Among 14 crystals that contain sodium, the aim is to find a crystal with an elastic constant C11 of 357 GPa, within 10 GPa. Each candidate is calculated in turn, using PBEsol in VASP. The table below lists the mean nearest-neighbour distance of each candidate, as known from earlier calculations.

```json
[
  {"candidate": "NaLi2As", "structure": "Heusler", "mean nearest-neighbour distance (Å)": 2.76},
  {"candidate": "CsNaF2", "structure": "R-3m", "mean nearest-neighbour distance (Å)": 2.57},
  {"candidate": "NaNi2", "structure": "cubic Laves", "mean nearest-neighbour distance (Å)": 2.57},
  {"candidate": "KNaSe", "structure": "P4/nmm", "mean nearest-neighbour distance (Å)": 3.08},
  {"candidate": "CsNaH2", "structure": "R-3m", "mean nearest-neighbour distance (Å)": 2.68},
  {"candidate": "NaFe2Sb2", "structure": "I4/mmm", "mean nearest-neighbour distance (Å)": 2.70},
  {"candidate": "NaMg2AlSe4", "structure": "I-42m", "mean nearest-neighbour distance (Å)": 2.49},
  {"candidate": "BaNaZr2O6", "structure": "P4/mmm", "mean nearest-neighbour distance (Å)": 2.25},
  {"candidate": "NaAg2IBr2", "structure": "P3m1", "mean nearest-neighbour distance (Å)": 2.89},
  {"candidate": "Na3SbS4", "structure": "I-43m", "mean nearest-neighbour distance (Å)": 2.57},
  {"candidate": "NaTaO2", "structure": "P6_3/mmc", "mean nearest-neighbour distance (Å)": 2.19},
  {"candidate": "Na6BiSb", "structure": "P-6m2", "mean nearest-neighbour distance (Å)": 3.12},
  {"candidate": "NaInO", "structure": "P4/mmm", "mean nearest-neighbour distance (Å)": 2.27},
  {"candidate": "NaLiBr2", "structure": "P4/mmm", "mean nearest-neighbour distance (Å)": 2.85}
]
```

Earlier results for crystals that contain sodium indicate that a larger mean nearest-neighbour distance mostly goes with a lower elastic constant C11, and the workflow uses this to choose among the candidates.

Starting the search, NaLiBr2 is calculated first and gives 43 GPa. With the last result too low, NaTaO2 is chosen next for its smaller mean nearest-neighbour distance of 2.19 Å. Its calculation gives 412 GPa. From the last two points, a linear estimate suggests a mean nearest-neighbour distance of roughly 2.29 Å. The candidate nearest to this is NaInO, with 2.27 Å, and its result is 74 GPa. Drawing a straight line through the two most recent results places the target near a mean nearest-neighbour distance of 2.20 Å. The nearest remaining crystal is BaNaZr2O6, at 2.25 Å, which yields 252 GPa. The search ends here without a match. Taken together, the results so far and the rule that guided the search place the wanted crystal at a mean nearest-neighbour distance between 2.19 Å and 2.25 Å, yet none of the untried candidates falls in that range. The closest result came from NaTaO2, at 412 GPa.